Which of 10 films with (11-20) faces has a surface energy of 2.12 J/m², within 0.10 J/m²? We calculate the surface energy for one candidate at a time with PBEsol in the unnamed plane-wave code. Earlier calculations give the mean nearest-neighbour distance of each candidate, as listed below.

```
candidate          crystal structure    film  mean nearest-neighbour distance (Å)
TiTaWC3(11-20)                  P3m1   4.6 Å                               2.0928
ZrHfCN(11-20)                    R3m   4.9 Å                               2.1807
Mg3P2(11-20)                   P-3m1   8.3 Å                               2.5438
SrMg2As2(11-20)                P-3m1  13.2 Å                               2.7293
ZnHgTeSe(11-20)                  R3m   6.5 Å                               2.4979
ZnSnTeSe(11-20)                  R3m   4.1 Å                               2.5487
Al3InSb3As(11-20)                R3m  17.3 Å                               2.5794
YScInN3(11-20)                  P3m1  10.0 Å                               2.1699
K4ZnP2(11-20)                   R-3m   8.4 Å                               2.7425
BaAgP(11-20)                P6_3/mmc   6.6 Å                               2.6975
```

Looking at earlier results for films with (11-20) faces, a larger mean nearest-neighbour distance usually comes with a lower surface energy. The search makes use of this. The search opens with SrMg2As2(11-20), and its surface energy is 0.85 J/m². Too low, so a smaller mean nearest-neighbour distance is called for. The next choice is Mg3P2(11-20), at 2.5438 Å, and it yields 0.94 J/m². The value falls short, so we move to YScInN3(11-20), with a smaller mean nearest-neighbour distance of 2.1699 Å, and obtain 2.09 J/m². So this crystal is the one sought, found in three runs.